## Matching the density of SrTiO3 (Amm2) to a target through the pressure

Question: which pressure gives SrTiO3 (Amm2) a density of 5.32 g/cm³, to within 0.01 g/cm³? Runs with VASP at the PBEsol level settle it. The possible settings are 0, 1.5, 3, 4.5 and 6 GPa, and no others.

A first calculation at 0 GPa yields 5.15 g/cm³. With the value too low and given that pressure raises the density, the search continues at 3 GPa: 5.23 g/cm³. A straight line through the last two runs reaches the target near 6.4 GPa. The nearest available setting, 6 GPa, gives 5.31 g/cm³. That matches 5.32 g/cm³ within tolerance, so the search stops here, after three runs.